### Locating the biaxial strain in the (001) plane at which Na4BrCl3 (Pm-3m) attains a prescribed volume per atom

For Na4BrCl3 (Pm-3m), the aim is to find the biaxial strain in the (001) plane at which the volume per atom comes to 23.438 Å³ within 0.090 Å³. Calculations with revPBE+D3(BJ), carried out in CP2K 2026.2, settle the matter. At our disposal are runs at the settings 0, +1.5, +3 and +4.5 % and at no others, and it is within this set that the answer has to be found.

At 0 %, the starting point, the result is 22.864 Å³. It is known that stretching a crystal usually gives it more volume. With the current value too low, this fixes the side on which the search must continue, and the run with +1.5 % returned 23.472 Å³. This lies within the tolerance, and the search ends here. Interpolating between the runs, one would reach exactly 23.438 Å³ at about +1.42 %.